## Picking a crystal by its effective electron mass among crystals that contain arsenic

Out of 10 crystals that contain arsenic, we want the one with an effective electron mass of 1.1 mₑ, give or take 0.1 mₑ. Each candidate gets its own PBE run in VASP.

Earlier calculations gave the band gap for every candidate. The table lists them.

| candidate | band gap (eV) |
|---|---|
| Li2NbAsO6 (R3) | 2.820 |
| NaBeAs (half-Heusler) | 1.623 |
| BiSbAs2O10 (P-1) | 1.086 |
| Al4AsP3 (P-4m2) | 1.417 |
| B8Bi3SbAs4 (I-4m2) | 0.486 |
| Al3GaInAs3P2 (Cm) | 1.331 |
| CsTlAs2F12 (P-1) | 4.772 |
| Li3InMo2As2O14 (P-1) | 2.857 |
| Al6SbAs2P3 (C2) | 1.008 |
| SiSbAsO7 (P6_3) | 2.106 |

Earlier results for crystals that contain arsenic show a pattern. Those with a larger band gap mostly have a larger effective electron mass. We use that to pick the next candidate.

We start with SiSbAsO7. Its effective electron mass comes out at 0.5 mₑ.

Too low. So next we want a larger band gap. That's Li3InMo2As2O14, at 2.857 eV. It gives 3.2 mₑ.

Above target. Next is Li2NbAsO6, whose band gap is smaller, at 2.820 eV. We get 1.1 mₑ.

So the answer is Li2NbAsO6, with 1.1 mₑ. We needed three runs to get there.